The task is to find the biaxial strain in the (001) plane giving La3YO6 (Cm) an in-plane stress of 3.95 GPa, to within 0.40 GPa. Runs are done with PET-OMat-S in UPET 0.3.1. The available settings are limited to -2, -1, +1 and +2 %.

The first result, at +1 %, is 2.18 GPa. The value so far is too low. Since more stretching needs more tensile stress, the next run used +2 %, which gave 4.19 GPa.

The result meets the target of 3.95 GPa within tolerance, and the search is complete. Interpolated between runs, exactly 3.95 GPa corresponds to about +1.88 %.